The task is to find, among 11 crystals that contain nitrogen, a crystal with a density of 9.2 g/cm³, give or take 0.4 g/cm³. Calculations with PET-OMAD-S, carried out in UPET 0.3.1, are made for one candidate after another. The mean atomic mass is already known for every candidate, and the table below lists it.

| candidate | mean atomic mass (u) |
|---|---|
| ZrNb2V3N6 (P3m1) | 42.8 |
| Hf5TiMo2N4 (C2) | 99.0 |
| ZrW2MoN4 (P3m1) | 76.4 |
| Hf3CN (R3m) | 112.3 |
| Zr4C3N (Pm-3m) | 51.9 |
| SiGe3Sn2N8 (R-3m) | 42.5 |
| Ta5N6 (P6_3/mcm) | 89.9 |
| YScIn2N4 (Cm) | 52.4 |
| Ti2CN (P-6m2) | 30.4 |
| Hf2TaC2N (P-3m1) | 96.0 |
| ScInB2N4 (P3m1) | 29.7 |

In earlier results for crystals that contain nitrogen, a higher mean atomic mass has mostly been accompanied by a higher density. We use this trend to decide which of the candidates to examine.

We start with SiGe3Sn2N8, for which the calculation gives 6.6 g/cm³. The result falls short of the target. We therefore choose YScIn2N4, with its higher mean atomic mass of 52.4 u, and the calculation gives 6.9 g/cm³. Since the value lies below the target, we turn to a crystal with a higher mean atomic mass, namely ZrW2MoN4 with 76.4 u, and obtain 12.2 g/cm³. The results gathered so far, read alongside the rule that steered the search, point to a mean atomic mass somewhere between 52.4 u and 76.4 u for the crystal we are looking for. None of the remaining candidates lies in that range, so the search stops here. Of all the crystals computed, YScIn2N4 came nearest, at 6.9 g/cm³.